Dependence of the electron affinity of SiGe (zinc blende) on thickness of a hydrogen-capped film with (110) faces

Question: at which thickness of a hydrogen-capped film with (110) faces does the electron affinity of SiGe (zinc blende) reach 2.896 eV, within 0.020 eV? The answer is obtained from HSE06@PBE calculations in GPAW. Structures: relaxed with PBEsol prior to the calculations reported here. Calculations are available only at 5.9, 9.8, 13.8 and 17.7 Å.

An initial calculation at 13.8 Å gives 3.266 eV. The value exceeds the target. One run does not show which way to go, so the next is at 17.7 Å, giving 3.329 eV. Since the result moved away from the target, the search turns to the other side, 9.8 Å, giving 3.161 eV. Since the change was in the right sense but too small, 5.9 Å is tried next, giving 2.884 eV. This is within the tolerance of the target, and the search ends.